Task: find the pressure at which the volume per atom of YSc2TiO6 (R32) reaches 11.3 Å³, within 0.1 Å³. Each run calculates the volume per atom with PBE in VASP 6.6.1. Only the settings 0, 5, 10 and 15 GPa are available for runs.

The search starts at 5 GPa with a result of 12.0 Å³. With the value too high, the search moves toward 10 GPa because pressure lowers the volume per atom. That run gives 11.6 Å³.

The last two runs give a linear estimate of about 13.7 GPa, so the next run is at 15 GPa, the nearest available setting. It gives 11.3 Å³. That is close enough to 11.3 Å³, and no further runs are made.